Let us ask at what biaxial strain in the (0001) plane the basal-plane lattice thermal conductivity at 300 K of SiO2 (P3_221) equals 6.78 W/(m K), allowing a tolerance of 0.10 W/(m K). The answer comes from calculations with r2SCAN, made in the unnamed code. Calculations are available only at the following settings: -2, -1, 0, +1 and +2 %.

A first calculation at 0 % yields 5.36 W/(m K). That lies below the target, but from one point we cannot yet tell the direction. A second run at +1 % gives 4.70 W/(m K). A straight line through the last two runs reaches the target at about -2.2 %. The nearest setting available is -2 %, which gives 6.79 W/(m K). This is close enough to the target, and no further run is needed.